Goal: pick, from 10 crystals of three elements, a crystal with a density of 7.795 g/cm³ within 0.200 g/cm³. The density comes from PBE runs in GPAW, one candidate at a time. Below, the table shows the mean atomic mass already available for all candidates.

\begin{tabular}{lr}
\hline
candidate & mean atomic mass (u) \\
\hline
V2WGe6 (C222) & 80.17 \\
LaPd2P2 (I4/mmm) & 82.74 \\
Pd3IrSi4 (P4mm) & 77.98 \\
AlFe3C (Pm-3m) & 41.31 \\
ZrPbH3 (Cmcm) & 60.29 \\
KNbO3 (R3m) & 36.00 \\
CuAg2Sn (Pm) & 99.50 \\
ZrSiO4 (P2) & 30.55 \\
SrMg2P2 (P-3m1) & 39.64 \\
ScTaC2 (P6\_3/mmc) & 62.48 \\
\hline
\end{tabular}

For crystals of three elements, earlier results link a higher mean atomic mass to a higher density in most cases, and the search follows this trend. Starting with ZrSiO4, we obtain 2.708 g/cm³. The value undershoots, so we select Pd3IrSi4, whose mean atomic mass of 77.98 u is higher. This gives 9.012 g/cm³. Fitting a straight line to the last two points gives a mean atomic mass of roughly 68.82 u. Of the remaining crystals, ScTaC2 comes closest at 62.48 u. It yields 8.847 g/cm³. Above target. Next comes ZrPbH3, with a lower mean atomic mass (60.29 u), and the result is 7.746 g/cm³. This crystal meets the target of 7.795 g/cm³, so the search ends after four runs.